This search concerns ZnFePBr (Cm). We want its volume per atom to come to 19.05 Å³, within 0.02 Å³, by choosing the biaxial strain in the (100) plane. Each setting is calculated with PBE in VASP 6.6.1. Only a fixed set of settings is available. These are -0.8, 0, +0.8 and +1.6 %.

We begin with 0 %. This gives 18.74 Å³.

The result so far is too low. We know that stretching a crystal usually gives it more volume. So the next run uses +0.8 %. It gives 18.89 Å³.

A linear estimate from the last two runs points to about +1.65 %. We take the nearest setting, +1.6 %. The result is 19.05 Å³.

The value lies within the tolerance. We stop after three runs.

Every run from this section appears in the following table. The rows follow the order of the runs.

```
strain (%),volume per atom (Å³)
0,18.74
0.8,18.89
1.6,19.05
```